One candidate at a time, the volume per atom of 9 crystals of space group R-3m is calculated with TPSS in VASP 6.6.1 until one comes to 24.31 Å³, within 0.70 Å³.

The table below lists the mean atomic mass already known for each candidate.

```
candidate,mean atomic mass (u)
ZnSiN2,30.4
Y4Hf3SnO14,56.1
KBiS2,78.0
AlNiCu2,53.2
ZnSnN2,53.0
ZnGeN2,41.5
AlSb,74.4
ScInN2,46.9
CaZrBi2,137.3
```

Earlier results for crystals of space group R-3m show that those with a higher mean atomic mass mostly have a larger volume per atom. This guides the choice.

1. The search starts with ZnGeN2, which gives 9.68 Å³.
2. This is too low, so the next candidate has a higher mean atomic mass: CaZrBi2, with 137.3 u. It gives 29.90 Å³.
3. To bring the value down, AlSb is taken next, with a lower mean atomic mass of 74.4 u. It gives 22.53 Å³.
4. The straight line through the last two results reaches the target at a mean atomic mass of about 89.6 u, and KBiS2 (78.0 u) is closest among those left. It gives 27.73 Å³.

After four runs, no match was found. The results so far and the rule that guided the search place the wanted mean atomic mass between 74.4 u and 78.0 u, and no untried candidate falls in that range. The closest result was that of AlSb, at 22.53 Å³.